Goal: a c-axis product of resistivity and mean free path of 13.93 ×10⁻¹⁶ Ω m² for YB2 (P6/mmm), within 0.01 ×10⁻¹⁶ Ω m², by adjusting the pressure. All runs use PBEsol in the unnamed plane-wave code. Runs are possible at 0, 3, 6 and 12 GPa, and at no settings outside this list.

I start at 0 GPa, which gives 14.18 ×10⁻¹⁶ Ω m². Because the first run, at the end of the range, gave a value that was too high, I could only move in one direction. I chose 3 GPa and obtained 14.09 ×10⁻¹⁶ Ω m². Drawing a straight line through the last two points, I expect the target at about 8.3 GPa. The run at 6 GPa, the nearest setting, gives 14.03 ×10⁻¹⁶ Ω m². The straight line through the last two results crosses the target at about 11.0 GPa. At the nearest setting, 12 GPa, I get 13.93 ×10⁻¹⁶ Ω m². That is within the tolerance, so the search stops here.